Using PBEsol in VASP 6.6.1, candidates among 12 crystals that contain zinc are calculated one by one until one has a band gap within 0.070 eV of 1.714 eV. The table gives the known mean atomic mass of the candidates:

| candidate | structure | mean atomic mass (u) |
|---|---|---|
| Zn2Hg2Te3Se | Pm | 124.21 |
| ZnCd4Se3S2 | Imm2 | 81.61 |
| HfTiZn2Cu4Se8 | C2 | 77.69 |
| Zn4Cd4Te5Se3 | Pm | 99.13 |
| Mg2Zn2Se3S | P3m1 | 56.04 |
| ZnTeH4N2 | P2_1 | 28.13 |
| Zn3BeSe4 | P3m1 | 65.13 |
| Mg3Zn3Se2S4 | Cm | 46.27 |
| Mg4ZnSnO6 | P2/m | 31.44 |
| ZnIn2S4 | P-42m | 60.47 |
| Mn3Zn4Au | Cmmm | 77.91 |
| Zn4Sn4SbP7 | P1 | 67.18 |

Since earlier results for crystals that contain zinc mostly pair a higher mean atomic mass with a smaller band gap, this trend directs the search.

The first candidate is Zn4Cd4Te5Se3, with a band gap of 0.533 eV. To bring the value up, Mg2Zn2Se3S is taken next, since its mean atomic mass is lower (56.04 u). The result is 1.779 eV. Since this result meets the target within the tolerance, this crystal is the answer.